The task is to find, among 9 crystals of space group Cmcm, a crystal with a refractive index of 1.454 give or take 0.030. We work through the candidates one by one, using PBE in Quantum ESPRESSO. Earlier calculations provide the band gap of every candidate, as listed here.

| candidate | band gap (eV) |
|---|---|
| CsSrCl3 | 5.242 |
| RbSrCl3 | 5.163 |
| CsAuSe | 1.665 |
| TlCl | 2.599 |
| NaHO | 2.814 |
| CaBi2O4 | 1.134 |
| NaBF4 | 7.762 |
| KTaO3 | 4.175 |
| AgBF4 | 3.130 |

Earlier results for crystals of space group Cmcm show that those with a larger band gap mostly have a lower refractive index. We use this to guide the choice among the candidates. Our first calculation is for NaHO, with a result of 1.529. The result is above the target. We therefore move to a larger band gap and try AgBF4 (3.130 eV), which gives 1.448. This crystal matches the target of 1.454, so the search ends after two runs.